Here the question is which of 10 crystals that contain fluorine reaches a bulk modulus of 18.17 GPa within 3.00 GPa, answered by calculating one candidate at a time with BLYP in SIESTA.

From earlier calculations, the volume per atom is already known for every candidate. These values are collected below.

```json
[
  {"candidate": "CaF2", "structure": "fluorite", "volume per atom (Å³)": 14.380},
  {"candidate": "Cs4HI2F", "structure": "Cmmm", "volume per atom (Å³)": 44.151},
  {"candidate": "CsRbSiF6", "structure": "F-43m", "volume per atom (Å³)": 19.455},
  {"candidate": "InF3", "structure": "ReO3 type", "volume per atom (Å³)": 18.827},
  {"candidate": "SrF2", "structure": "fluorite", "volume per atom (Å³)": 17.282},
  {"candidate": "MgF2", "structure": "fluorite", "volume per atom (Å³)": 10.702},
  {"candidate": "ScF3", "structure": "ReO3 type", "volume per atom (Å³)": 16.992},
  {"candidate": "Cs2IF", "structure": "P4/mbm", "volume per atom (Å³)": 43.045},
  {"candidate": "CsRbGeF6", "structure": "F-43m", "volume per atom (Å³)": 20.612},
  {"candidate": "YF3", "structure": "ReO3 type", "volume per atom (Å³)": 21.341}
]
```

The choice of candidates was guided by earlier results for crystals that contain fluorine, in which those with a larger volume per atom mostly show a lower bulk modulus.

Calculation starts with MgF2, which gives 114.63 GPa.

Too high. A crystal with a larger volume per atom is chosen, Cs2IF (43.045 Å³), and gives 12.06 GPa.

Since the value is below the target, the next choice is CsRbGeF6, whose volume per atom is smaller at 20.612 Å³. The result is 13.80 GPa.

Below target. Next is InF3, chosen for its smaller volume per atom (18.827 Å³), with the result 85.72 GPa.

As the value is above the target, CsRbSiF6 is chosen next for its larger volume per atom of 19.455 Å³, and it gives 18.48 GPa.

This matches 18.17 GPa within the tolerance, and the search ends with this crystal.